## Finding the strain along [100] under uniaxial stress that gives B3AsN2 (I-4m2) a target density

At which strain along [100] under uniaxial stress does the density of B3AsN2 (I-4m2) reach 4.639 g/cm³, within 0.005 g/cm³? We answer this with GFN1-xTB calculations in tblite. Calculations can be done at -3, -2, -1 and 0 % only.

First run: 0 %, giving 4.541 g/cm³. The last result is too low, and stretching a crystal usually lowers its density. The next setting is -1 %. It yields 4.573 g/cm³. A linear estimate from the last two runs puts the target near -3.1 %. We run at -3 %, the closest setting, and get 4.638 g/cm³. The target is met within the tolerance, and the search is complete.